# Tuning the density of InBi (P4/nmm) by biaxial strain in the (001) plane

Here the biaxial strain in the (001) plane is varied until the calculated density of InBi (P4/nmm) lies within 0.004 g/cm³ of 8.654 g/cm³. All runs use PBE in GPAW 26.7.0. No runs can be made between the listed settings, which are 0, +0.5, +1 and +1.5 %.

The initial run is made at 0 % and returns 8.681 g/cm³. It is known that stretching a crystal usually lowers its density. With the value so far too high, the workflow continues on the side this indicates and calculates +0.5 %, which yields 8.654 g/cm³. The result is within the tolerance, so the workflow accepts it and stops the search.